Among 13 crystals of two elements, we look for one whose Debye temperature comes to 1015.0 K, with a tolerance of 8.0 K. We compute the Debye temperature candidate by candidate, using MEAM in LAMMPS.

The following table shows the volume per atom of the candidates, which earlier calculations provide.

| candidate | structure | volume per atom (Å³) |
|---|---|---|
| CoCu | P-3m1 | 11.48 |
| MnCo3 | Cmmm | 11.25 |
| NiPt7 | P2/m | 14.59 |
| SiC | wurtzite | 10.35 |
| FePd | R-3m | 13.69 |
| Cu5Pt | P2/m | 12.49 |
| Ni8W | I4/mmm | 11.34 |
| FePd | WC type | 13.65 |
| CoPt | WC type | 13.63 |
| Al7Co | P2/m | 15.30 |
| Mg5Al3 | Amm2 | 20.68 |
| CoNi5 | C2/m | 10.97 |
| CoNi7 | Fm-3m | 10.95 |

Earlier results for crystals of two elements show that those with a larger volume per atom mostly have a lower Debye temperature. I use this to guide the choice. We begin the search with Ni8W. Its Debye temperature comes out as 451.6 K. To raise the result, we look for a crystal with a smaller volume per atom. SiC, at 10.35 Å³, gives 1018.5 K. This matches 1015.0 K within the tolerance, so the search ends here after two runs.